### On the choice of pressure that gives Mo (bcc) a desired lattice parameter a

We ask what pressure brings the lattice parameter a of Mo (bcc) to 3.130 Å, allowing a deviation of 0.001 Å. The answer is sought through calculations with MEAM in LAMMPS 22 Jul 2025. It should be kept in mind that the available settings are restricted to 0, 1.5, 3 and 4.5 GPa, and no calculation can be performed between or beyond them.

A first calculation at 0 GPa yields 3.147 Å. It is known that pressure usually shortens the lattice parameters. With the current value too high, this fixes the side on which the search must continue, and the run with 3 GPa returned 3.135 Å.

On a linear estimate based on the last two runs the target lies at roughly 4.2 GPa. Of the settings available, 4.5 GPa comes closest, and there the result is 3.130 Å. This lies within the tolerance, and the search ends here.